## A search over the biaxial strain in its plane for a chosen mean nearest-neighbour distance of ZrTeSe (single layer)

Using PBE in VASP 6.6.1, we seek the biaxial strain in its plane for which the mean nearest-neighbour distance of ZrTeSe (single layer) comes to 2.7645 Å, allowing a tolerance of 0.0010 Å. Runs were possible at -2, -1, 0, +1 and +2 % and at no other settings, which limits the question to these points.

At 0 %, the initial run gives 2.7714 Å. The value so far was too high. Because stretching a crystal usually moves its atoms apart, the next run used -2 %, which gave 2.7591 Å.

Following a linear estimate of about -1.1 % from the last two runs, we take the closest available setting, -1 %, which gives 2.7644 Å. The result falls within the tolerance, which ends the search after three runs.

The table below lists every run described above, in the order in which it was made.

```
strain (%)  mean nearest-neighbour distance (Å)
0                                        2.7714
-2                                       2.7591
-1                                       2.7644
```